Crystals of space group R3m that contain arsenic: search for a set elastic constant C44

The aim was to find which of 10 crystals of space group R3m that contain arsenic had an elastic constant C44 of 29.8 GPa, within 0.7 GPa. The elastic constant C44 was calculated with PET-MAD-S 1.6 in UPET, one candidate at a time.

The following table gives the mean nearest-neighbour distance of the candidates, as found in earlier calculations.

| candidate | mean nearest-neighbour distance (Å) |
|---|---|
| AlGa4Sb3As2 | 2.54 |
| Ga7Sb5As2 | 2.57 |
| Ga4InSb3As2 | 2.58 |
| AlInB2As4 | 2.22 |
| In5As2P3 | 2.58 |
| Ga5SbAsP3 | 2.40 |
| Ga4InSb4As | 2.62 |
| Al5B2As5P2 | 2.27 |
| Al5As2P2N | 2.25 |
| Al8Sb3AsP4 | 2.44 |

Earlier results for crystals of space group R3m that contain arsenic had shown that those with a larger mean nearest-neighbour distance mostly had a lower elastic constant C44. This guided the choice of candidates.

1. The first candidate was Al5As2P2N, with an elastic constant C44 of 42.0 GPa.
2. Since the value was above the target, the search moved to a larger mean nearest-neighbour distance with Al8Sb3AsP4, at 2.44 Å, which gave 32.1 GPa.
3. The result exceeded the target, and AlGa4Sb3As2, whose mean nearest-neighbour distance was 2.54 Å, was chosen for its larger mean nearest-neighbour distance. It gave 29.9 GPa.

This was the crystal that had been looked for, and the search ended.